We are looking for a crystal among 10 crystals that contain oxygen whose density is 4.650 g/cm³, give or take 0.100 g/cm³. Each candidate is calculated separately with PBEsol in the unnamed plane-wave code. For every candidate, the mean atomic mass is known beforehand and listed here.

| candidate | mean atomic mass (u) |
|---|---|
| LiBiO3 (R-3c) | 53 |
| Ca3Zn2O5 (R-3m) | 33 |
| SrTiO3 (P6_3/mmc) | 37 |
| Ag3PO4 (Pnma) | 52 |
| ZrO2 (P4_2/mnm) | 41 |
| HfSi3O8 (P3m1) | 33 |
| Mn3O4 (Fd-3m) | 33 |
| SrLaZr2O6 (I-42m) | 50 |
| ZnSiO3 (Imm2) | 28 |
| TaCuO3 (R-3c) | 58 |

Earlier results for crystals that contain oxygen show that those with a higher mean atomic mass mostly have a higher density. We use this to guide the choice.

First we calculate TaCuO3 and get 8.897 g/cm³. We are above the target. The next crystal, Ca3Zn2O5, has a lower mean atomic mass (33 u) and gives 4.652 g/cm³. This crystal meets the target of 4.650 g/cm³ within the tolerance, so we stop after two runs.